**Finding a crystal with a target Young's modulus among crystals of three elements**

Among 14 crystals of three elements, we look for one whose Young's modulus comes to 102.30 GPa, with a tolerance of 10.00 GPa. We compute the Young's modulus candidate by candidate, using vdW-DF-cx in SIESTA 5.4.2. The following table shows the mean nearest-neighbour distance of the candidates, which earlier calculations provide.

| candidate | structure | mean nearest-neighbour distance (Å) |
|---|---|---|
| W2MoO9 | Cmmm | 1.909 |
| HfWN2 | P-6m2 | 2.188 |
| Li2InPd | F-43m | 2.766 |
| LiMgAl | half-Heusler | 2.760 |
| CaZnTe2 | R-3m | 2.977 |
| Cs3RbCl4 | Im-3m | 3.457 |
| Ta2VP3 | P-6 | 2.411 |
| MgZnSe2 | R-3m | 2.700 |
| Ta2VMn | P2/m | 2.609 |
| Zn2IN | P3m1 | 2.154 |
| CsNbSe3 | cubic perovskite | 2.785 |
| HgPbTe2 | R-3m | 3.095 |
| KHgCl3 | cubic perovskite | 2.817 |
| In2SbP | P-4m2 | 2.670 |

Earlier results for crystals of three elements show that those with a larger mean nearest-neighbour distance mostly have a lower Young's modulus. I use this to guide the choice.

Our first calculation treats W2MoO9 and gives a Young's modulus of 277.23 GPa.

This is above the target, so we pick a crystal with a larger mean nearest-neighbour distance next: Ta2VMn, with a mean nearest-neighbour distance of 2.609 Å. It gives 216.35 GPa.

Because the result is too high, we move to a larger mean nearest-neighbour distance and choose CaZnTe2 (2.977 Å). Its result is 55.82 GPa.

Drawing a straight line through the last two points, we find the target at a mean nearest-neighbour distance of roughly 2.870 Å. We choose KHgCl3, whose mean nearest-neighbour distance of 2.817 Å lies closest, and obtain 36.14 GPa.

For KHgCl3, the result departs from the target, which the rule of thumb does not predict. Other factors besides the mean nearest-neighbour distance play a role, so we continue. Since the last value is too low, the next candidate is MgZnSe2, with a smaller mean nearest-neighbour distance of 2.700 Å. We obtain 93.55 GPa.

This matches 102.30 GPa within the tolerance, so the search ends here after five runs.